# Dependence of the band gap of KSrCO3F (P-6m2) on the strain along [0001] under uniaxial stress

Which strain along [0001] under uniaxial stress brings the band gap of KSrCO3F (P-6m2) to 4.07 eV, within 0.01 eV, was established by successive PBEsol calculations with VASP 6.6.1. Calculations are available only at 0, +1.5, +3 and +4.5 %, so the search is confined to these settings.

Starting at 0 %, the calculation gives 4.16 eV.

With the first run placed at one end of the range of settings and its result too high, the remaining candidates all lay on one side, and the following run, at +3 %, gave 4.07 eV.

This lies within the tolerance, and the search ended there.